This search goes through 10 crystals of four elements looking for a formation energy of -3.14 eV/atom (tolerance 0.10 eV/atom). Each candidate is calculated on its own, using PBE in GPAW 26.7.0. From earlier calculations we already know the mean nearest-neighbour distance for every candidate. Here they are:

| candidate | structure | mean nearest-neighbour distance (Å) |
|---|---|---|
| MgHgTeSe | P3m1 | 2.6830 |
| Ge2Sn2TeSe3 | Cm | 2.7352 |
| YScAl2O6 | P-3m1 | 1.9418 |
| Zr2HfGeO8 | P1 | 1.9645 |
| Ta2Nb4AsP5 | Cm | 2.5457 |
| Al3Fe3Se4O4 | R3m | 2.0932 |
| CdW6PbSe6 | P-6 | 2.7524 |
| TaRuCN | P4/mmm | 2.1728 |
| NiCuAgSn | Pmm2 | 2.6829 |
| Mn2ZnIn8Cu | P422 | 2.8030 |

Earlier work on crystals of four elements suggests a rule of thumb: where the mean nearest-neighbour distance is larger, the formation energy is mostly higher too. We follow it here.

First candidate: Al3Fe3Se4O4, with a formation energy of -0.94 eV/atom. The last result is above the target, so the search moves to a smaller mean nearest-neighbour distance. YScAl2O6, with 1.9418 Å, gives -3.21 eV/atom. So this crystal is the one the search was after. Done after two runs.